Among 11 crystals that contain gallium, the question is which has a maximum zone-centre phonon frequency without LO shift of 806.01 cm⁻¹, within 20.00 cm⁻¹. To answer it, candidates are calculated in turn with PBEsol in VASP. The table below lists the mean nearest-neighbour distance of each candidate, taken from earlier calculations.

```
candidate,mean nearest-neighbour distance (Å)
Lu2GaInO6 (P-6m2),2.044
GaAl3N4 (R-3m),2.037
MgTiGaIr (F-43m),2.675
Ga2SeS (Pmn2_1),2.385
Ga3AsP2 (I-4m2),2.376
GaInSb2 (R3m),2.695
GaSbP6 (R3m),2.318
GaPb2 (I4/mmm),3.166
BaMgGa3 (I-4m2),2.812
GaP (wurtzite),2.351
GaAgSe2 (I-42d),2.470
```

For crystals that contain gallium, previous results suggest a simple guide: where the mean nearest-neighbour distance is larger, the maximum zone-centre phonon frequency without LO shift is mostly lower. The candidates are picked with this in mind.

First calculated is GaPb2, and the result is 112.56 cm⁻¹. That is too low, so the next candidate has a smaller mean nearest-neighbour distance: Lu2GaInO6, with 2.044 Å. It gives 685.66 cm⁻¹. Because this is too low, we try GaAl3N4, which has a smaller mean nearest-neighbour distance (2.037 Å), and obtain 806.66 cm⁻¹. With this result the search is complete, and this is the crystal that was looked for.